At which strain along [001] under uniaxial stress does the mean nearest-neighbour distance of TaSiC2 (Pm) come to 1.9458 Å, within 0.0005 Å? This is found out here by a series of calculations with PBE, carried out in VASP 6.6.1. For this question, the settings at which runs can be carried out are -2.25, -1.5, -0.75 and 0 %, and no others.

First, the calculation is run at 0 %, giving 1.9526 Å.

The result obtained so far is too high. This can be corrected by using the fact that stretching a crystal usually moves its atoms apart. On that basis −0.75 % is chosen, giving 1.9493 Å.

The next setting is found with a straight line through the last two runs, which meets the target at about −1.55 %. At −1.5 %, the nearest setting available, a value of 1.9460 Å is obtained.

The result is close enough to the target, 1.9458 Å, and no further runs are needed. In total, three runs were made.

The table below summarises the runs described above, listed in the order in which they were performed.

| strain (%) | mean nearest-neighbour distance (Å) |
|---|---|
| 0 | 1.9526 |
| −0.75 | 1.9493 |
| −1.5 | 1.9460 |